Control of in-plane stress in Al2O3 (Pna2_1) by biaxial strain in the (001) plane

At which biaxial strain in the (001) plane does the in-plane stress of Al2O3 (Pna2_1) come to 4.25 GPa, within 0.90 GPa? This question is addressed by r2SCAN calculations performed with the unnamed code. The search is restricted to the discrete settings -2, -1, +1 and +2 %.

An initial run at −2 % yields −9.84 GPa. The present value is too low. Because more stretching needs more tensile stress, the appropriate next setting is +1 %, and this yields 4.56 GPa. Agreement with 4.25 GPa is thus achieved within the tolerance, concluding the search after two runs.